I want to know at what pressure the volume per atom of LiAlH4 (I4_1/a) comes to 8.66 Å³, within 0.10 Å³, and I determine this from r2SCAN calculations run in the unnamed code. My runs are limited to -2, -1, 0, 0.9, 2.1, 4.5, 9, 22.5 and 30 GPa.

My first setting was 0 GPa, which gives 8.92 Å³. It is known that pressure lowers the volume per atom. The value I have is too high, so I stepped to 2.1 GPa on the appropriate side and obtained 8.29 Å³.

A straight line through the last two runs reaches the target at about 0.87 GPa. The nearest available setting is 0.9 GPa, which gives 8.63 Å³. That meets the target within tolerance. I ended the search after three runs.